Using PBEsol in VASP, we calculate the mean nearest-neighbour distance of K2Zn6O7 (P4_2/mnm) at several values of the biaxial strain in the (001) plane until it reaches 2.0236 Å, within 0.0006 Å. Here the available settings are -2.4, -1.6, -0.8 and 0 %, and results exist for no others.

The search opens with a run at 0 %, which gives 2.0351 Å. We know that stretching a crystal usually moves its atoms apart. With the value so far too high, this tells us to continue with -1.6 %, and that run yields 2.0275 Å. A straight line through the last two runs reaches the target at about -2.42 %. The nearest available setting is -2.4 %, which gives 2.0239 Å. That is close enough to the target, and the search is complete after three runs.